Which of 10 crystals of three elements has an elastic constant C33 of 80.81 GPa, within 10.00 GPa? Calculations with PET-OMat-S in UPET are run for one candidate at a time. The table below lists the volume per atom for each candidate. These values come from earlier calculations.

| candidate | structure | volume per atom (Å³) |
|---|---|---|
| Ni2Cu3Ag3 | P-6m2 | 14.71 |
| YAl8Ni4 | I4/mmm | 14.41 |
| Ti2Nb3N5 | I4/mmm | 10.53 |
| AuBiS2 | R-3m | 22.09 |
| LiYTe2 | R-3m | 28.84 |
| HfNb3N4 | R-3m | 11.21 |
| Mn2CdSb | P-6m2 | 20.98 |
| FeCo2Au4 | R-3m | 15.42 |
| InAuSb2 | R3m | 32.95 |
| Y2MgC2 | P-6m2 | 18.46 |

In crystals of three elements, the elastic constant C33 and the volume per atom have mostly varied in opposite directions in earlier results. The search relies on this tendency when choosing candidates.

Ti2Nb3N5 is calculated first. The result is 516.72 GPa.

Too high a value calls for a larger volume per atom. The candidate InAuSb2, with 32.95 Å³, is calculated next and gives 52.12 GPa.

This result is too low. A crystal with a smaller volume per atom is taken next. This is LiYTe2, with a volume per atom of 28.84 Å³, and it gives 49.85 GPa.

The rule of thumb fails for LiYTe2, whose result lies further from the target. Other factors besides the volume per atom must play a role. The search proceeds. Since the result is too low, a candidate with a smaller volume per atom is chosen. AuBiS2 has a volume per atom of 22.09 Å³ and gives 80.06 GPa.

This crystal meets the target of 80.81 GPa within the tolerance. Four runs were needed in total.